The aim is to determine the pressure for which HfTi2NbSi4 (Pmmm) attains a lattice parameter b of 4.283 Å, within a tolerance of 0.008 Å. The calculations are carried out in GPAW with PBEsol. Calculations are available only at the following settings: 0, 2.5, 5, 7.5 and 10 GPa.

The initial setting is 0 GPa, and the corresponding result is 4.448 Å. So far the result is too high. It is known that pressure usually shortens the lattice parameters. The search therefore moves to 5 GPa, which yields 4.360 Å. Linear estimation from the two latest results suggests a setting of about 9.4 GPa. The nearest one available, 10 GPa, returns 4.288 Å. This is close enough to the target of 4.283 Å to satisfy the tolerance. The search therefore ends, having required three runs.

The following table records every run discussed here, in the sequence of execution.

```
pressure (GPa)  b (Å)
0               4.448
5               4.360
10              4.288
```